## Matching a prescribed band gap within a set of crystals that contain aluminium

Which of 12 crystals that contain aluminium has a band gap of 1.15 eV, within 0.20 eV? I calculate the band gap candidate by candidate with revTPSS in VASP 6.6.1. The geometries had been relaxed with PBE before I ran these calculations.

I use the known mean atomic mass of each candidate, given in this table:

```
candidate    structure  mean atomic mass (u)
ZnAlNi6C2       P4/mmm                 46.85
Al3SbAs2         I-4m2                 58.76
TaAlO4           P-4m2                 45.32
BaZrAl2O6          R32                 37.85
LuYAl2O6         I-42m                 41.38
YAlGa2N4            Pm                 38.92
TiNbAlRu         F-43m                 67.21
Ba4AlSn3          Pmm2                116.55
AlPO4           P3_121                 20.33
AlCo              R-3m                 42.96
Al3Ga2Sb4As        R3m                 78.24
ScAl2BN4          P3m1                 20.72
```

Guide for the search: among crystals that contain aluminium, earlier results show that a higher mean atomic mass mostly comes with a smaller band gap.

For the first candidate, ScAl2BN4, the result is 2.34 eV. Too high. The next candidate has a higher mean atomic mass: BaZrAl2O6 (37.85 u). The result is 3.17 eV. For BaZrAl2O6, the value went the wrong way, contrary to the rule of thumb, so the mean atomic mass does not decide everything. I go on. With the result above the target, I go to a higher mean atomic mass and calculate TiNbAlRu (67.21 u). It gives 0.00 eV. A straight line through the last two results puts the target at a mean atomic mass of about 56.56 u. Among the remaining candidates, Al3SbAs2 comes nearest (58.76 u). It gives 1.24 eV. With this crystal the target is met, and I end the search after four runs.